Crystals of space group R3m: selection by Young's modulus

This report covers a search among 9 crystals of space group R3m for a Young's modulus of 286.93 GPa within 9.00 GPa. Each candidate is calculated separately with MACE-MPA-0 in MACE 0.3.16.

Earlier calculations give the following values of mean nearest-neighbour distance for the candidates.

```
candidate   mean nearest-neighbour distance (Å)
YInS2                                     2.863
HfTiTa2Si4                                2.551
CdZnS2                                    2.410
Mg4CdTe5                                  2.815
ZrHf2NbO8                                 2.183
CoNiSi2P2                                 2.320
Hf2NbCr2N5                                2.157
Ga2In2Sb3N                                2.478
In7As6P                                   2.658
```

For crystals of space group R3m, earlier results link a larger mean nearest-neighbour distance to a mostly lower Young's modulus. The next candidate is chosen on that basis. The search begins with Mg4CdTe5, for which the result is 31.40 GPa. This is too low, so a crystal with a smaller mean nearest-neighbour distance is next: ZrHf2NbO8, with 2.183 Å. It gives 254.27 GPa. Since the result is below target, Hf2NbCr2N5 is chosen for its smaller mean nearest-neighbour distance of 2.157 Å. It gives 286.25 GPa. The search ends here with this crystal. Total: three runs.